This example searches among 11 crystals of space group I4/mmm. The goal is a minimum direct gap of 0.91 eV, within 0.10 eV. Each run calculates one candidate with PBEsol in CP2K 2026.2. Each candidate's volume per atom is known from earlier calculations and is shown in the table.

| candidate | volume per atom (Å³) |
|---|---|
| Hf3Ti2O10 | 9.950 |
| SrCa2F6 | 14.290 |
| Sr4P2O | 26.159 |
| Cd2PbF6 | 14.575 |
| Nb2O5 | 19.046 |
| Zr2Pb3O7 | 15.306 |
| Ge4SnTe5 | 28.114 |
| Zr2Hf3O10 | 10.617 |
| BaSe2 | 33.143 |
| Sr2TiO4 | 13.506 |
| K2MgH4 | 14.459 |

Earlier results for crystals of space group I4/mmm show that those with a larger volume per atom mostly have a smaller minimum direct gap. We use this to choose the next candidate.

We start with SrCa2F6. The result is 7.04 eV.

This is too high. So we pick a crystal with a larger volume per atom: BaSe2, with 33.143 Å³. It gives 0.97 eV.

This crystal meets the target of 0.91 eV. We stop after two runs.